**Biaxial strain in the (001) plane required for a target minimum direct gap in SiGeO4 (I4_1md)**

The question is which biaxial strain in the (001) plane brings the minimum direct gap of SiGeO4 (I4_1md) to 3.167 eV, within 0.040 eV. Calculations with PBEsol+D3(BJ) in VASP answer it. Runs are available only at -3, -1.5, 0, +1.5 and +3 %.

The first run, at -3 %, gives 3.382 eV.

Run one sat at the edge of the available settings and came out too high. With one side left to search, -1.5 % is next. Result: 3.166 eV. This meets the target of 3.167 eV within tolerance, so no further runs are needed.